Target: an ionisation energy of 4.94 eV, within 0.10 eV, among 11 films with (110) faces. Candidates are calculated one at a time with HSE06 in the unnamed code. The crystal structures were relaxed beforehand with PBEsol.

Previously calculated band gaps of the candidates are as follows.

| candidate | crystal structure | film | band gap (eV) |
|---|---|---|---|
| Ti2Ni2SiGe(110) | – | 8 Å, Si at the surface | 0.431 |
| Hf2SO3(110) | – | 11 Å, S at the surface | 0.547 |
| TiNiGe(110) | – | 8 Å, Ge at the surface | 0.432 |
| BaTiS4(110) | C2/c | 12.7 Å | 2.300 |
| BaSrBiCl(110) | P4/mmm | 6.6 Å | 1.256 |
| Ca3CdO4(110) | P4/mmm | 11.9 Å | 3.247 |
| HfO2(110) | – | 11 Å, O at the surface | 5.204 |
| YSc2N3(110) | I4/mmm | 6.9 Å | 1.114 |
| YNiBi(110) | half-Heusler | 9.0 Å | 0.314 |
| GaP(110) | zinc blende | 15.4 Å | 1.748 |
| TiO2(110) | I4_1/amd | 12.0 Å | 3.797 |

The choice relies on earlier results for films with (110) faces: where the band gap is larger, the ionisation energy is mostly higher. Ti2Ni2SiGe(110) is calculated first: 4.14 eV. That is too low. Next comes a crystal with a larger band gap: BaSrBiCl(110), at 1.256 eV. It gives 3.63 eV. Against the rule of thumb, BaSrBiCl(110) lies further from the target. So band gap does not decide alone. The search goes on. Since the value lies below the target, we turn to Ca3CdO4(110), whose band gap is larger at 3.247 eV. It gives 4.90 eV. With a target of 4.94 eV, this crystal meets the criterion, and no further crystals are needed.